For Mn2CuBiSe4 (Cm), the question is which strain along [010] under uniaxial stress yields a band gap of 0.29 eV within 0.01 eV. Calculations with PBEsol, carried out in VASP 6.6.1, provide the answer. Calculations are available only at the following settings: -2, -1, 0, +1 and +2 %.

At +2 %, the initial run returns 0.37 eV. A value that is too high at the very end of the range leaves only one direction open. The search accordingly moves to +1 %, where the result is 0.36 eV. The value approached the target but did not reach it. Moving on to 0 %, the result is 0.35 eV. That moved toward the target without reaching it. Continuing in the same direction to −2 % gives 0.21 eV. From a linear estimate based on the last two runs, the target should lie near −0.9 %. A run at the nearest available setting, −1 %, gives 0.29 eV. With the result now inside the tolerance, the search ends. It required five runs in all.